## Screening crystals of three elements by mean nearest-neighbour distance

This search goes through 13 crystals of three elements to find one with a mean nearest-neighbour distance of 2.2665 Å within 0.0300 Å. Candidates are calculated one by one using SCAN in VASP 6.6.1. For every candidate, the mean atomic mass is known beforehand and listed here.

| candidate | mean atomic mass (u) |
|---|---|
| Y3PbC (Pm-3m) | 97 |
| NaYF4 (R-3m) | 31 |
| Y2CdS4 (spinel) | 60 |
| Mg4AsBr5 (P-62m) | 57 |
| In5BN6 (P31m) | 56 |
| HfSO (P2_13) | 76 |
| ScIn3O6 (Cm) | 49 |
| ZnPbTe2 (P-4m2) | 132 |
| ScGa3C (Pm-3m) | 53 |
| PtSiGe (half-Heusler) | 99 |
| TaNbO4 (P2_1/c) | 56 |
| EuNi2As2 (I4/mmm) | 84 |
| NaScF4 (R-3m) | 24 |

We can use a trend from earlier results here. For crystals of three elements, those with a higher mean atomic mass mostly also have a larger mean nearest-neighbour distance. First we calculate NaScF4 and get 2.1208 Å. That is too low, so we move to a crystal with a higher mean atomic mass: NaYF4, at 31 u. It gives 2.2466 Å. Its value is close enough to 2.2665 Å, which makes it the crystal we wanted. The search took two runs.